This memo tracks a search: for In6Se5S (single layer), what biaxial strain in its plane brings the band gap to 3.10 eV within 0.06 eV? Each run uses GLLB-SC in GPAW 26.7.0. All structures used here come from an earlier relaxation with PBEsol. The choice is restricted to the settings we can actually run, which are -1.2, 0, +1.2 and +2.4 %.

Starting point: -1.2 %, which gives 3.27 eV. Too high at the very first setting, which was already at the edge of the range. So the search can only continue on one side, and 0 % is the next stop. It returns 2.98 eV. Bottom line: no available setting meets the tolerance. The results for neighbours -1.2 % and 0 % sit on either side of 3.10 eV. The nearer one is 0 %, at 2.98 eV, and a straight-line fit between the two reaches the target at about -0.5 %.